Searching among crystals of three elements for a wanted shear modulus

The task is to pick, from 12 crystals of three elements, the one whose shear modulus is 151 GPa within 5 GPa. We work through the candidates one by one, using GFN1-xTB in tblite. Earlier calculations give the mean nearest-neighbour distance for every candidate, as shown in the following table.

```
candidate        mean nearest-neighbour distance (Å)
SiGe6Pb (Amm2)                                2.5239
B6As5N (P31m)                                 1.8523
Al7As3P4 (Cm)                                 2.3866
Si3SnC4 (Amm2)                                1.9302
B6AsN5 (Cm)                                   1.6120
GeSiC2 (P4/mmm)                               2.1418
SiGe4Sn5 (R3m)                                2.5697
Si6SnC (Pm)                                   2.2081
TiSi3C4 (Amm2)                                1.9257
Al2AsP (P4/mmm)                               2.5542
Si3Ge4Sn3 (Cm)                                2.5095
In8AsP7 (R3)                                  2.5569
```

A useful pattern from earlier results: among crystals of three elements, a larger mean nearest-neighbour distance mostly comes with a lower shear modulus. We will use this as a guide. We start with In8AsP7. The calculation gives 27 GPa. Too low. The next candidate should have a smaller mean nearest-neighbour distance, so we take Si3SnC4, at 1.9302 Å, and get 119 GPa. A linear estimate from the last two results suggests a mean nearest-neighbour distance of about 1.7122 Å. Among the crystals still left, B6AsN5 is nearest, at 1.6120 Å. Its result is 238 GPa. If the mean nearest-neighbour distance and the result were linked by a straight line, the target would sit at about 1.8446 Å. We choose B6As5N, whose mean nearest-neighbour distance of 1.8523 Å is closest, and get 151 GPa. We are now close enough to the target of 151 GPa, and this crystal is the one we wanted.